To find the strain along [0001] under uniaxial stress at which GaN (wurtzite) has a volume per atom of 11.25 Å³, within 0.01 Å³, a series of PBEsol calculations was run in ABINIT 10.8.3. Only the settings -3, -2, -1 and 0 % were available for the runs.

At 0 %, the first calculation gives a value of 11.38 Å³.

At this point the result is too high. It is known that stretching a crystal usually gives it more volume. This points the search toward -1 %, where the value is 11.32 Å³.

From the last two runs, a linear estimate puts the target at about -2.2 %. The closest setting available is -2 %, and there the result is 11.25 Å³.

Since this falls within the tolerance, the search is finished.